At which biaxial strain in the (010) plane does the minimum direct gap of Zn4TeSeS2 (Pmm2) reach 1.11 eV, within 0.01 eV? Calculations with PBE in GPAW are used to find out. The geometries come from an earlier relaxation with PBEsol. Runs can be performed at -3, -2, -1 and 0 % and at no other settings.

A first calculation at 0 % yields 1.22 eV. A value too high at the extreme setting leaves settings on one side only. Of these, -2 % comes next. Its result is 1.17 eV. The value moved toward the target without reaching it, so the search continues to -3 %. There the result is 1.11 eV. The search ends here, after three runs. The result is within the tolerance.